The task is to find which of 11 crystals that contain mercury has an elastic constant C12 of 51 GPa, within 2 GPa. The elastic constant C12 is calculated for one candidate at a time with LDA in CP2K. The following table gives the volume per atom for each candidate, as obtained in earlier calculations.

| candidate | volume per atom (Å³) |
|---|---|
| ZnHgS2 (P6_3mc) | 21.5 |
| LaZnHg2 (Heusler) | 22.6 |
| Hg3NF3 (Pm-3m) | 15.2 |
| HgGeTeSe (P4/mmm) | 24.1 |
| Cd2HgTe3 (P3m1) | 33.7 |
| HgSe (zinc blende) | 28.1 |
| Cd2Hg2SeS3 (P3m1) | 25.4 |
| LaTlHg2 (Heusler) | 25.0 |
| CdHgI4 (P-4m2) | 38.4 |
| Cs2HgSnTe4 (I-42m) | 36.7 |
| Zn2CdHgTe4 (P3m1) | 30.4 |

To choose the next candidate, the workflow relies on earlier results for crystals that contain mercury: in these, a larger volume per atom mostly comes with a lower elastic constant C12.

The first candidate is Hg3NF3, and its elastic constant C12 comes out as 87 GPa. The target lies below this result, so the search continues with Cd2Hg2SeS3, which has a larger volume per atom of 25.4 Å³. It yields 54 GPa. Since the value is too high, we pick HgSe, whose volume per atom is larger at 28.1 Å³. The calculation gives 52 GPa. That settles it after three runs: this crystal is the one we were looking for.